# Finding the biaxial strain in the (0001) plane at which ZrTiS4 (P-3m1) has a given strain normal to the plane

The task is to find the biaxial strain in the (0001) plane at which ZrTiS4 (P-3m1) has a strain normal to the plane of -2.015 %. A deviation of 0.200 % is allowed. Each run is a calculation with CHGNet 0.3.0+D3(BJ), done in the chgnet package. A calculation is possible at -2.4, -1.2, +1.2 and +2.4 %, but at no other setting.

We start at +1.2 %. The result is -1.051 %. We have a value that is too high. It is known that a crystal that is stretched in a plane usually gets thinner across it. This points to +2.4 % as the next setting. That run gives -2.031 %. With -2.031 %, the run at +2.4 % meets the target. The search is over after two runs.